At which biaxial strain in the (100) plane does the effective electron mass of ZrHf3O8 (Pmm2) come to 1.17 mₑ, within 0.02 mₑ? The question was answered with PBEsol calculations carried out in VASP. Runs are available at -1.6, -0.8, 0, +0.8 and +1.6 % and at no other settings, which means the setting in question can only be one of these.

A first calculation at 0 % yields 0.94 mₑ.

As the result is too low and the direction of change is not yet known, the next run is placed at +0.8 %, which yields 0.97 mₑ.

Continuing in the same direction, the next run at +1.6 % gives 1.16 mₑ.

Since the value is within the tolerance, the search ends at this run, having used three runs in total.